For Mg2AsBr (R-3m), we look for the share of Br replaced by Cl that brings the density to 3.23 g/cm³, within 0.03 g/cm³. Each setting is calculated with PBE, using VASP. Possible runs are restricted to the settings 0, 25, 50, 75 and 100 %.

A first calculation at 75 % gives 3.16 g/cm³.
The value is below the target. With a single point the direction is not yet known, so we try 25 % next and get 3.47 g/cm³.
With the target between the values at 25 % and 75 %, the next calculation is at 50 %. It gives 3.31 g/cm³.
Result: no setting found. Between 50 % and 75 % there is no further setting to try, and the target 3.23 g/cm³ lies between their results without either being within the tolerance. Closest: 75 %, 3.16 g/cm³. Estimated crossing by a straight line: about 63 %.